## Finding the share of P replaced by As that gives B2PN (Cm) the right lattice parameter c

To settle which share of P replaced by As yields a lattice parameter c of 4.778 Å for B2PN (Cm), within 0.008 Å, a series of PBEsol calculations was run in VASP. Runs are available at 0, 33.3, 66.7 and 100 % and at no other settings.

At 33.3 %, the opening run comes out at 4.823 Å. Since the value is too high and the direction is not yet known, a second run is made at 66.7 %. It yields 4.879 Å. A straight line through the last two runs reaches the target at about 6 %. The nearest available setting is 0 %, which gives 4.776 Å. That is within the tolerance, so the search ends there, after three runs.